This section describes a search for the biaxial strain in the (0001) plane that brings the electronic permittivity of GaN (wurtzite) to 5.747, within a tolerance of 0.007. All runs used PBE in Quantum ESPRESSO. Before these calculations, the structures were relaxed with a different method, PBEsol. Only the settings -1, -0.5, 0, +0.5 and +1 % are accessible in these calculations.

We started at 0 %, which gives 5.767. The value is above the target. Since one run alone cannot tell us which way to go, we tried −0.5 % next and obtained 5.733. No available setting meets the tolerance. The results for −0.5 % and 0 %, which are neighbours, bracket the target of 5.747, and of the two, −0.5 % comes closest with 5.733. Linear interpolation puts the target at about −0.29 %.